The task is to find the thickness of a hydrogen-capped film with (001) faces at which Si (diamond) has a minimum direct gap of 2.5 eV, within 0.1 eV. The runs use PBE in VASP. At settings other than 4.1, 9.6, 15 and 20.5 Å, no runs are possible.

A first calculation at 9.6 Å yields 1.3 eV. One run cannot tell which way raises the value, so the next is at 20.5 Å. It gives 0.9 eV. Wrong direction: the value moved away from the target, so 4.1 Å is tried on the other side and gives 2.5 eV. The search therefore ends here, after three runs, with a result close enough to 2.5 eV.